At which strain along [010] under uniaxial stress does the minimum direct gap of Al2InP3 (Pmm2) come to 1.87 eV, within 0.01 eV? Calculations with r2SCAN, run in GPAW 26.7.0, are used to find out. Calculations are available only at 0, +1, +2 and +3 %.

The search begins at +3 %, which gives 1.68 eV. With the first result too low at an end of the range, only one side of the settings was left to try. Setting +1 % came next and yielded 1.82 eV. A straight line through the last two runs reaches the target at about +0.3 %. The nearest available setting is 0 %, which gives 1.88 eV. This meets the target within the tolerance, so the search is complete after three runs.